This section searches 11 point defects in crystals that contain aluminium for a maximum gap near the Fermi level of 3.682 eV, with a tolerance of 0.100 eV. The calculations use PBEsol in the unnamed code and proceed candidate by candidate. The distance to the site's neighbours of each candidate has been calculated before. The table that follows reports these results.

```json
[
  {"candidate": "YAlAsP", "crystal structure": "Pmm2", "defect": "10% Si", "mean distance to neighbours (Å)": 2.33},
  {"candidate": "MgAl2O4", "crystal structure": "Cmcm", "defect": "4.17% S", "mean distance to neighbours (Å)": 2.19},
  {"candidate": "AlGaInP3", "crystal structure": "P3m1", "defect": "Zn-doped, cell of 24 atoms", "mean distance to neighbours (Å)": 2.36},
  {"candidate": "BaAl2O4", "crystal structure": "P6_322", "defect": "Zn-doped, cell of 42 atoms", "mean distance to neighbours (Å)": 1.90},
  {"candidate": "AlGaIn2P4", "crystal structure": "Cm", "defect": "Ge-doped, −2% biaxial strain in the (001) plane, cell of 32 atoms", "mean distance to neighbours (Å)": 2.37},
  {"candidate": "Y3Al2GaIn2N8", "crystal structure": "Cm", "defect": "Ti-doped, cell of 32 atoms", "mean distance to neighbours (Å)": 2.17},
  {"candidate": "Al2GaInSbAs3", "crystal structure": "P1", "defect": "25% Ge", "mean distance to neighbours (Å)": 2.47},
  {"candidate": "AlCuO2", "crystal structure": "P6_3/mmc", "defect": "H-doped, cell of 32 atoms", "mean distance to neighbours (Å)": 1.95},
  {"candidate": "Al6GaP7", "crystal structure": "Cm", "defect": "Ti-doped, cell of 42 atoms", "mean distance to neighbours (Å)": 2.41},
  {"candidate": "TaNbAl2N4O2", "crystal structure": "P1", "defect": "C-doped, cell of 30 atoms", "mean distance to neighbours (Å)": 2.02},
  {"candidate": "ScAlN2", "crystal structure": "C2/m", "defect": "S-doped, cell of 48 atoms", "mean distance to neighbours (Å)": 2.35}
]
```

Among point defects in crystals that contain aluminium, a larger distance to the site's neighbours has in earlier results mostly gone together with a smaller maximum gap near the Fermi level. The search draws on this tendency.

The first candidate is C-doped TaNbAl2N4O2. Its maximum gap near the Fermi level comes out as 2.143 eV. The next candidate, Zn-doped BaAl2O4, has a smaller distance to the site's neighbours of 1.90 Å, since the last result was too low. It gives 3.727 eV. With this result the target is met within the tolerance. This crystal is the answer, and the search took two runs.